Candidate search for a given isotopically pure lattice thermal conductivity at 300 K among crystals of space group R-3m

Search among 8 crystals of space group R-3m for an isotopically pure lattice thermal conductivity at 300 K of 10.19 W/(m K), within 0.30 W/(m K). Method: PBEsol in VASP, one candidate per run. The table lists the mean atomic mass of each candidate, known beforehand.

```json
[
  {"candidate": "YSc2InN4", "mean atomic mass (u)": 43.71},
  {"candidate": "LiInS2", "mean atomic mass (u)": 46.47},
  {"candidate": "KLaO2", "mean atomic mass (u)": 52.50},
  {"candidate": "Sc3GaN4", "mean atomic mass (u)": 32.58},
  {"candidate": "KLaTe2", "mean atomic mass (u)": 108.30},
  {"candidate": "KLaSe2", "mean atomic mass (u)": 83.99},
  {"candidate": "KLaS2", "mean atomic mass (u)": 60.53},
  {"candidate": "RbLaS2", "mean atomic mass (u)": 72.12}
]
```

For crystals of space group R-3m, earlier results indicate that isotopically pure lattice thermal conductivities at 300 K mostly fall as mean atomic masses rise. Candidates are chosen accordingly.

The first candidate is LiInS2, with an isotopically pure lattice thermal conductivity at 300 K of 2.02 W/(m K).

The value is too low. Sc3GaN4, with a lower mean atomic mass of 32.58 u, comes next and gives 10.24 W/(m K).

This crystal matches the target of 10.19 W/(m K). The search ends after two runs.